Using VASP 6.6.1 with rev-vdW-DF2, we search for the biaxial strain in the (001) plane giving SnPbO2 (P4mm) a volume per atom of 19.331 Å³, within 0.030 Å³. We can run at 0, +1.2, +2.4 and +3.6 % only.

We start at 0 % and obtain 18.975 Å³. Next comes +2.4 %, chosen because stretching a crystal usually gives it more volume and the value so far is too low. This run gives 19.338 Å³. This lies within the tolerance of the target, so the search ends after two runs. By interpolation, the setting for exactly 19.331 Å³ is about +2.35 %.